It was to be determined which of 15 crystals that contain hafnium has a maximum zone-centre phonon frequency without LO shift of 625.1 cm⁻¹ within 20.0 cm⁻¹. Candidates were calculated one after the other using Quantum ESPRESSO 7.5 at the PBE level. The mean atomic mass, already known for each candidate, is listed in the following table.

| candidate | structure | mean atomic mass (u) |
|---|---|---|
| HfTiO4 | P-4m2 | 48.4 |
| ZrHfN2 | P-6m2 | 74.4 |
| HfC | rock salt | 95.3 |
| HfO2 | rutile | 70.2 |
| Hf3SiO8 | C2/m | 57.6 |
| HfO2 | Pa-3 | 70.2 |
| HfS2 | I4_1/amd | 80.9 |
| HfNiSi | half-Heusler | 88.4 |
| HfPtGe | half-Heusler | 148.7 |
| HfMo2Si2 | I4/mmm | 85.3 |
| HfGeO4 | P-42_1m | 52.5 |
| Zr2HfTiO8 | Cmmm | 44.7 |
| Hf2S | P6_3/mmc | 129.7 |
| HfPtSn | half-Heusler | 164.1 |
| HfTiN2 | P-6m2 | 63.6 |

In earlier results for crystals that contain hafnium, candidates with a higher mean atomic mass mostly showed a lower maximum zone-centre phonon frequency without LO shift. The search is directed accordingly.

Hf2S was calculated first, yielding a maximum zone-centre phonon frequency without LO shift of 308.4 cm⁻¹.

A result below the target was obtained, so HfS2 was selected, having a lower mean atomic mass of 80.9 u. The calculation gave 329.8 cm⁻¹.

Since the last result was too low, a candidate with a lower mean atomic mass was taken. For Zr2HfTiO8 (44.7 u), 766.2 cm⁻¹ was obtained.

A linear estimate from the last two results indicated a mean atomic mass of about 56.4 u. The nearest remaining candidate, Hf3SiO8 (57.6 u), yielded 801.8 cm⁻¹.

Against expectation, the value for Hf3SiO8 lies further from the target. Evidently the mean atomic mass does not determine the outcome alone. The search was continued. Since the last result was too high, a candidate with a higher mean atomic mass was taken. For ZrHfN2 (74.4 u), 630.9 cm⁻¹ was obtained.

This crystal is therefore the one that was sought, and the search is ended.